This search goes through 12 films with (010) faces that contain selenium until one reaches an ionisation energy of 4.96 eV within 0.04 eV. Calculations use PBE in VASP, one candidate at a time. The band gap of each candidate is known from earlier calculations:

```
candidate	crystal structure	film	band gap (eV)
CuAgGeSe3(010)	Cm	8.2 Å	0.6
Zn3CdHg2Se6(010)	Cm	19.0 Å	0.6
Cd5Te4Se(010)	R3m	6.9 Å	1.4
Mg4Te3Se(010)	Cm	11.3 Å	2.5
BiSb3Te3Se3(010)	Cm	4.2 Å	1.5
ZnCd3Se2S2(010)	Cm	8.4 Å	1.6
Nb2Se3(010)	P2_1/m	5.2 Å	0.3
ZnCd3Te2Se2(010)	Cm	6.6 Å	1.5
AlAgSeS(010)	Cc	4.2 Å	2.7
Bi2Sb2Te5Se(010)	Cm	8.6 Å	0.9
ZnCd2SeS2(010)	Imm2	8.3 Å	1.5
Pb5SeS4(010)	C2/m	4.3 Å	1.7
```

In earlier results for films with (010) faces that contain selenium, the ionisation energy is mostly higher where the band gap is larger. The search relies on this within these crystals.

We start with AlAgSeS(010). Its ionisation energy comes out as 6.20 eV. The result is above the target. We move to a smaller band gap and try Bi2Sb2Te5Se(010) (0.9 eV), which gives 4.95 eV. This crystal matches the target of 4.96 eV, and the search ends after two runs.